We calculate the density of TiAu4 (I4/m) with HSE06 in the unnamed code at several values of the strain along [100] under uniaxial stress, and stop when it reaches 16.453 g/cm³ within 0.005 g/cm³. We restrict the search to -1.5, -0.75, 0, +0.75 and +1.5 %, since the setup allows runs at these settings only.

At 0 %, the first calculation yields 16.430 g/cm³.
The current value is too low, and stretching a crystal usually lowers its density. The next run therefore uses -1.5 % and returns 16.474 g/cm³.
The last two runs define a straight line that meets the target at roughly -0.78 %. We take -0.75 %, the nearest available setting, and obtain 16.453 g/cm³.
The result matches 16.453 g/cm³ within the tolerance, and the search stops after three runs.